Searching crystals of space group Cm for a given effective electron mass

Which of 9 crystals of space group Cm has an effective electron mass of 1.624 mₑ, within 0.060 mₑ? Candidates are calculated one at a time, using PBE in VASP.

Known values of the band gap, from earlier calculations, are as follows:

```
candidate    band gap (eV)
HfSi4C5              1.338
Sc4Al2InN7           0.959
Ga2In3BN6            0.393
Zr2Si2SO7            2.830
Al8In2As5P5          1.182
MgZnPb2Te4           1.113
Sc2HfGeO7            4.298
Mg2Cd6Se5S3          0.923
ScAl3In2N6           1.670
```

Earlier results cover crystals of space group Cm. In these, the effective electron mass is mostly larger where the band gap is larger. The search uses this as a guide. First up: MgZnPb2Te4, with a calculated effective electron mass of 0.195 mₑ. That is too low. The next candidate has a larger band gap: Sc2HfGeO7, at 4.298 eV. It gives 1.638 mₑ. This is the crystal that was looked for. The search took two runs.